Setting the pressure for a given Poisson's ratio of AlAs (zinc blende)

Sought is the pressure at which AlAs (zinc blende) has a Poisson's ratio of 0.2832 (within 0.0030). Calculations with PBEsol in VASP 6.6.1 are used for this. The runs are restricted to 0, 1.5, 3, 4.5 and 6 GPa.

The search is started at 6 GPa, where 0.3221 results. Too high a value was returned by the first run, made at an extreme setting. This left settings on a single side, of which 4.5 GPa was taken next. It gave 0.3109. The direction was right, but the step was too short. A run further on, at 3 GPa, gives 0.2988. A straight line through the last two runs reaches the target at about 1.1 GPa. The nearest available setting, 1.5 GPa, gives 0.2850. This result is accepted, as it falls within the tolerance of the target. The search required four runs.